For TaSe2 (P6_3/mmc) we set out to find the strain along [11-20] under uniaxial stress at which its density reaches 8.27 g/cm³, within 0.01 g/cm³, by calculation with rVV10 in the unnamed code. The calculations could only be carried out at -3, -2, -1 and 0 %, so the answer has to be read from these settings.

Our starting point was 0 %, where the calculation gave 8.13 g/cm³. Since stretching a crystal usually lowers its density, and the value found so far was too low, the search shifted to -1 %, where the result was 8.18 g/cm³. A linear estimate from the latest two points places the target at roughly -2.8 %, and the run at the nearest setting, -3 %, returned 8.27 g/cm³. Since this is within the tolerance, the search was complete.